# Biaxial strain in the (001) plane and the density of Cs2HI (P4/mbm)

The aim was to find the biaxial strain in the (001) plane at which the density of Cs2HI (P4/mbm) reached 3.83 g/cm³, within 0.01 g/cm³. Each run was an r2SCAN calculation in VASP 6.6.1. Only -0.5, 0, +0.5 and +1 % were available as settings for the runs.

The first run, at +0.5 %, gave 3.76 g/cm³. The last value was too low. The next setting, 0 %, was taken from the side indicated by the fact that stretching a crystal usually lowers its density, and the run gave 3.79 g/cm³.

The straight line through the two latest points met the target at about −0.67 %. At −0.5 %, the nearest available setting, the result was 3.82 g/cm³. Since this lay within the tolerance, the search was complete.